We want the biaxial strain in the (001) plane at which InAlSb2 (I-42d) has a minimum direct gap of 0.41 eV, with a tolerance of 0.02 eV. Each run is a PBEsol calculation in VASP. For this question, the set of allowed settings is fixed: 0, +1, +2 and +3 %.

The first run, at +2 %, gives 0.29 eV.

Too low. A single run does not say which way to change the setting, so the next run is at +1 %. It gives 0.42 eV.

The value is close enough to the target of 0.41 eV, so no further run is needed.